Target for Mg2Ge (antifluorite): a transverse speed of sound of 3.277 km/s, within 0.030 km/s. I change the share of Mg replaced by Ca and calculate each setting with PET-OMAD-S in UPET. Runs are possible at 0, 12.5, 50, 75 and 100 % and at no other setting.

I started at 50 % and got 2.979 km/s. That is too low, and one run does not tell me which way to go, so I made a second run at 12.5 %. It gives 3.232 km/s. The last two runs, joined by a straight line, point to about 6 %. The closest I can take is 0 %, which gives 3.357 km/s. No setting hits the target. 0 % and 12.5 % are neighbours, and 3.277 km/s lies between their results, but neither is within tolerance. The closest is 12.5 % with 3.232 km/s. A straight line between the two reaches 3.277 km/s at about 8 %.